Which of 12 crystals of four elements has a maximum atomic spin moment of 3.13 μB, within 0.10 μB? The maximum atomic spin moment is calculated for one candidate at a time with r2SCAN in the unnamed plane-wave code. Structural relaxation preceded the calculations and was done with LDA.

The table lists the density of states near the Fermi level of each candidate as obtained in earlier calculations.

| candidate | structure | DOS within 0.2 eV of the Fermi level (states/eV per atom) |
|---|---|---|
| CoNiPt2Si2 | R-3m | 0.32 |
| Fe3NiPdPt | P3m1 | 0.61 |
| CsTiSeS | Pmm2 | 0.27 |
| Mn6ZnGeC2 | P4/mmm | 0.57 |
| MnCoNi3Pt3 | P-4m2 | 1.18 |
| BaCaRu2O6 | Imm2 | 0.25 |
| BaRu2PbO6 | Imm2 | 0.22 |
| Ti2Sn2Pb3C3 | R3m | 0.44 |
| La2Mn3AuSi4 | P-4m2 | 0.39 |
| Mn2FeCoB4 | Pm | 0.40 |
| BaSrRu2O6 | Imm2 | 0.22 |
| CaMn2AsP | P3m1 | 0.55 |

Earlier results for crystals of four elements show that those with a higher density of states near the Fermi level mostly have a larger maximum atomic spin moment, which guides the choice of candidates. The first calculation, of CoNiPt2Si2, yields 1.93 μB. Since the value is too low, Fe3NiPdPt follows, with its higher density of states near the Fermi level of 0.61 states/eV per atom. The result is 3.08 μB. This crystal meets the criterion, and the search concludes after two runs.